Sought is the biaxial strain in the (0001) plane at which TiCuO2 (R-3m) has a density of states near the Fermi level of 0.81 states/eV per atom, within 0.01 states/eV per atom. Calculations with PBEsol in VASP are used. The settings available for runs are limited to 0, +1.5, +3 and +4.5 %.

Starting at 0 %, the result is 0.56 states/eV per atom. With the end of the range already tried and found too low, the remaining settings all lay on one side. Of these, +1.5 % was chosen next. It gave 0.63 states/eV per atom. Linear estimation from the last two runs gives about +5.4 %. The run is made at +4.5 %, the closest available, with the result 0.81 states/eV per atom. This result lies within the tolerance of the target value, so no further runs were made.